I looked for a crystal among 16 crystals that contain palladium whose maximum atomic spin moment is 1.74 μB to within 0.10 μB, computing one at a time with optB88-vdW in VASP 6.6.1. Geometries come from an earlier relaxation with PBEsol. Previous calculations provide the density of states near the Fermi level for each candidate, listed below.

```
candidate	structure	DOS within 0.2 eV of the Fermi level (states/eV per atom)
MnCo2Pd	P2_1/m	1.479
Fe2CoNi4Pd	Pmmm	0.678
MnFeNi4Pd2	P4/mmm	0.736
Co2NiPd	P2_1/m	1.121
NiPd	R-3m	1.557
Fe3Co2Pd	P4/mmm	0.730
Co3Pd2RuSi3	Amm2	0.873
MnFe2Pd5Pt2	P4mm	1.040
CoNi2Pd	P2/m	1.377
Co3Pd2PtSi3	Amm2	0.867
CoPd	WC type	1.037
Fe2Ni2PdPt3	Pmmm	0.938
NiPd	C2/m	1.523
NiPd	CsCl type	1.625
FeCo2Pd	P2_1/m	1.098
Ni3Pd2Pt3	P4mm	1.547
```

Earlier results for crystals that contain palladium show that a higher density of states near the Fermi level mostly goes with a smaller maximum atomic spin moment, which guides the choice here.

The first candidate is FeCo2Pd, with a maximum atomic spin moment of 2.57 μB. Above the target. A higher density of states near the Fermi level is tried with CoNi2Pd (1.377 states/eV per atom), which gives 1.74 μB. It matches 1.74 μB, which ends the search after two runs.